The aim is the pressure at which Cd (hcp) has a density of 10.70 g/cm³, to within 0.20 g/cm³. Calculations use PBE in the unnamed code. The available settings are -2, -1, 0, 0.9, 2.1, 4.5, 9, 15, 22.5 and 30 GPa. No other setting can be run.

The first run, at 4.5 GPa, gives 8.92 g/cm³.
It is known that pressure raises the density. Because the current value is too low, the next run used 9 GPa and obtained 9.45 g/cm³.
By a straight line through the last two runs, the target lies at about 19.61 GPa. Taking the nearest setting, 22.5 GPa, the result is 10.64 g/cm³.
Since the result is within the tolerance, the search ends.